# Search over strain along [010] under uniaxial stress for a chosen mean nearest-neighbour distance of FeNiPdPt (Pmmm)

This search looks for the strain along [010] under uniaxial stress at which the mean nearest-neighbour distance of FeNiPdPt (Pmmm) hits 2.596 Å to within 0.002 Å, using EAM as implemented in LAMMPS 22 Jul 2025. The setup allows runs at -1, 0, +1 and +2 % and at nothing in between.

Starting point: -1 %, which gives 2.604 Å. With the first run at an end of the range and its value too high, there is just one side left to search. Next in line is +1 %, giving 2.592 Å.

Drawing a straight line through the last two points puts the target near +0.3 %. So we go to 0 %, which gives 2.603 Å. We stop here with no setting that works. The results for 0 % and +1 % lie on either side of 2.596 Å, and these two settings are next to each other, so there is nothing in between to try. Neither is within the tolerance. The closest is +1 %, giving 2.592 Å, and a straight line between the two results crosses the target at about +0.6 %.